### Which strain along [001] under uniaxial stress gives PbSe (rock salt) the band gap I want

To find the strain along [001] under uniaxial stress at which the band gap of PbSe (rock salt) comes to 0.286 eV, give or take 0.009 eV, I did a series of PBE runs in GPAW 26.7.0. I have -3, -2, -1 and 0 % to choose from when setting up runs, and nothing in between.

The first run, at 0 %, gives 0.377 eV.

Since the starting setting was already an extreme one and the result was too high, I could only move in one direction. The next run, with −2 %, gives 0.313 eV.

Drawing a straight line through the last two results puts the target near −2.8 %. So next is −3 %, giving 0.268 eV.

Result of the search: no setting fits. 0.286 eV falls between the results for the neighbouring settings −3 % and −2 %, outside the tolerance of both. Closest is −3 % (0.268 eV). A straight line through the two results crosses the target at about −2.6 %.

The table below lists every run from this page in the order they were done.

<table>
<tr><th>strain (%)</th><th>band gap (eV)</th></tr>
<tr><td>0</td><td>0.377</td></tr>
<tr><td>−2</td><td>0.313</td></tr>
<tr><td>−3</td><td>0.268</td></tr>
</table>